### Search over strain along [001] under uniaxial stress for a prescribed band gap of ZrO2 (I4_1/amd)

The question addressed here is which strain along [001] under uniaxial stress gives ZrO2 (I4_1/amd) a band gap of 3.685 eV, with a tolerance of 0.006 eV. The answer is obtained from PBE calculations in GPAW. The crystal structures used in these calculations had previously been relaxed with PBEsol. Runs can be carried out at -2.25, -1.5, -0.75 and 0 % only.

The search begins at 0 %, where the result is 3.721 eV. At the extreme setting used first, the computed value is too high. The remaining settings lie on a single side, and -0.75 % is taken next. It gives 3.686 eV. As this lies within the tolerance, the search terminates here.